# Finding the strain along [001] under uniaxial stress that gives Ge3SnO8 (Cmmm) a chosen volume per atom

The question is which strain along [001] under uniaxial stress brings the volume per atom of Ge3SnO8 (Cmmm) to 10.336 Å³, within 0.006 Å³. Runs with PBE in VASP are used to find it. Each calculation must use one of the settings -4.5, -3, -1.5 and 0 %. Settings outside this list are not available.

Starting at 0 %, the calculation returns 10.450 Å³.

It is known that stretching a crystal usually gives it more volume. With the current value too high, this fixes the side on which the next setting lies. The run at -3 % gave 10.371 Å³.

The last two runs suggest, by a linear estimate, a setting of about -4.3 %. The closest available one is -4.5 %. It gives 10.334 Å³.

With this result, the target of 10.336 Å³ is met within the tolerance. The search is complete.